We look for the biaxial strain in the (0001) plane that brings the band gap of Ti2ZnGeO6 (R3) to 1.487 eV, with a tolerance of 0.020 eV. Each run uses r2SCAN in the unnamed code. For this task, you pick your runs from -3, -2, -1 and 0 % and from nothing else.

Run one uses 0 % and returns 1.623 eV. The first value is too high, and the setting behind it already lies at the edge of the range. The remaining candidates all lie on one side, and -2 % comes next. It yields 1.326 eV.

Drawing a straight line through the last two results puts the target near -0.9 %. The run at -1 %, the nearest setting, gives 1.475 eV. That meets the target within the tolerance. The search ends here, after three runs.